Here is how I searched the 13 crystals of space group Cm for one with a longitudinal speed of sound of 3.6 km/s, to within 0.1 km/s. Each longitudinal speed of sound was calculated separately with SevenNet-l3i5+D3(BJ) in SevenNet. From earlier calculations, the mean nearest-neighbour distance of each candidate is already known, as the table below shows.

| candidate | mean nearest-neighbour distance (Å) |
|---|---|
| Y3AlGa2N6 | 2.01 |
| AlGa2InSbAs3 | 2.51 |
| Mg7ZnTeSeS6 | 2.44 |
| GaIn5Sb3As3 | 2.64 |
| ScInO3 | 2.07 |
| AlGaIn2Sb4 | 2.70 |
| MgZn4CdO6 | 2.00 |
| Zn3CdHg2S6 | 2.40 |
| AlGaIn2O6 | 1.96 |
| Mg3Zn2CdTe6 | 2.72 |
| Al3In5As4P4 | 2.47 |
| Al3InO6 | 1.83 |
| AlInO3 | 1.90 |

Among crystals of space group Cm, a larger mean nearest-neighbour distance has mostly gone with a lower longitudinal speed of sound in earlier results, which helped decide which candidate to try.

1. The search began with ScInO3, at 6.0 km/s.
2. Since the result was above the target, I moved to GaIn5Sb3As3, with a larger mean nearest-neighbour distance of 2.64 Å, and got 3.5 km/s.

That makes this crystal the one being looked for, and the search stops here.